**Finding the strain along [11-20] under uniaxial stress that gives Ge (P6_3/mmc) the wanted volume per atom**

We want to find the strain along [11-20] under uniaxial stress at which Ge (P6_3/mmc) has a volume per atom of 24.46 Å³, give or take 0.02 Å³. To find it, we run GFN1-xTB in tblite 0.8.0. Runs exist for 0, +0.8, +1.6 and +2.4 %. Those are the only settings we can pick from.

The first run, at 0 %, gives 24.35 Å³. The current value is too low. It is known that stretching a crystal usually gives it more volume. Following that, the next setting is +1.6 %, with a result of 24.51 Å³. Using a straight line through the two latest runs, we'd expect the target at about +1.10 %. We run the nearest setting, +0.8 %, and get 24.42 Å³. The search ends without a match. Settings +0.8 % and +1.6 % are neighbours, and the target of 24.46 Å³ lies between their results, but neither result is within the tolerance. The closer of the two is +0.8 %, at 24.42 Å³. Drawing a straight line between the two results, the target would be reached at about +1.16 %.